Our task concerns MoSe2 (R3m). We look for the biaxial strain in the (0001) plane at which its minimum direct gap is 1.55 eV, within 0.01 eV. The calculations use LDA and run in CP2K. Only the following settings can be chosen for a run: -0.5, 0, +0.5 and +1 %.

The first run is at 0 %. It gives 1.60 eV. This value is too high. One run does not tell us which way to go. So we make a second run at +1 %, which gives 1.50 eV.

From the last two runs, a linear estimate gives about +0.50 %. The nearest available setting is +0.5 %. It yields 1.55 eV. The result is close enough to the target of 1.55 eV. We can stop the search now.